### Selection of a crystal from crystals that contain silicon by its effective electron mass

Among 10 crystals that contain silicon, a crystal with an effective electron mass of 0.952 mₑ, within 0.040 mₑ, is sought. Calculations with PBEsol in CP2K 2026.2 are carried out for one candidate after another. Values of the band gap from earlier calculations are given below for all candidates.

| candidate | structure | band gap (eV) |
|---|---|---|
| TiSi2C3 | P6_3mc | 1.08 |
| Cd4SiSnO8 | F-43m | 0.41 |
| Si5PbN8 | R-3m | 1.17 |
| Si5SnC6 | P3m1 | 0.79 |
| Zn2SiGeAs4 | I-4 | 0.42 |
| TiSiO4 | Pmn2_1 | 1.62 |
| SiO2 | Pnma | 5.67 |
| ZrSiO4 | P2_12_12 | 3.04 |
| ZrSi2SnO8 | Pm | 2.98 |
| ZrSiO4 | I4_1/a | 4.19 |

In the earlier results for crystals that contain silicon, the effective electron mass was mostly larger for crystals whose band gap is larger. This trend guided the order in which candidates were examined.

1. First, Si5PbN8 is calculated, giving an effective electron mass of 0.279 mₑ.
2. A crystal with a larger band gap is required, as the last value is too low. ZrSi2SnO8, whose band gap is 2.98 eV, yields 0.699 mₑ.
3. A straight line through the last two results puts the target at a band gap of about 4.07 eV. Of the remaining candidates, ZrSiO4 (I4_1/a) comes closest (4.19 eV), and it gives 3.299 mₑ.
4. A straight line through the last two results puts the target at a band gap of about 3.10 eV. Of the remaining candidates, ZrSiO4 (P2_12_12) comes closest with 3.04 eV, and it gives 0.939 mₑ.

The target 0.952 mₑ is thereby met, so this crystal was taken as the one looked for.